For WMo3Se3S5 (P3m1), the question is which biaxial strain in the (0001) plane gives a minimum direct gap of 1.40 eV within 0.02 eV. It is answered with PBE+D3(BJ) calculations, run in VASP. For this question the available settings are -1.6, -0.8, 0, +0.8 and +1.6 %. No other values can be computed.

The search starts at +1.6 %, with a result of 1.22 eV. The first run used a setting at one end of the available range, and its result was too low. Only settings on one side of it remain, so the next run uses +0.8 %, which gives 1.30 eV.

The last two results, joined by a straight line, reach the target at about -0.20 %. A run at 0 %, the nearest setting, gives 1.39 eV. This is close enough to the target to fall within the tolerance, and the search finishes with three runs.